**Matching a wanted density within crystals that contain silicon**

We have 9 crystals that contain silicon and want one whose density is 4.46 g/cm³, give or take 0.10 g/cm³. The density is calculated with PET-OMAD-S in UPET 0.3.1, one candidate at a time.

The table gives the known mean atomic mass of each candidate.

```
candidate	mean atomic mass (u)
BaSiF6 (R-3m)	34.9
SiSnC2 (P3m1)	42.7
Co2NiSi3 (P4/mmm)	43.5
Y6SiPbC2 (P4/mmm)	79.3
Si13C (R3)	26.9
Ti3VSi8 (Pmm2)	34.9
CoCuSi4 (R-3m)	39.1
Si2GeSn3N8 (C2)	42.6
ScHfSi (P6_3/mmc)	83.8
```

Previous calculations on crystals that contain silicon show a pattern: where the mean atomic mass is higher, the density is mostly higher as well. This steers our choice.

1. First up is SiSnC2, with a density of 5.42 g/cm³.
2. The result is above the target, so the next pick has a lower mean atomic mass. That is Si13C, with 26.9 u, and it gives 2.46 g/cm³.
3. A straight line through the last two results puts the target at a mean atomic mass of about 37.6 u. Of the candidates left, CoCuSi4 comes closest, with 39.1 u, and it gives 4.87 g/cm³.
4. The value is too high, so we went for BaSiF6, which has a lower mean atomic mass of 34.9 u. It gives 4.45 g/cm³.

That matches the target of 4.46 g/cm³, so this crystal is our answer and the search is done.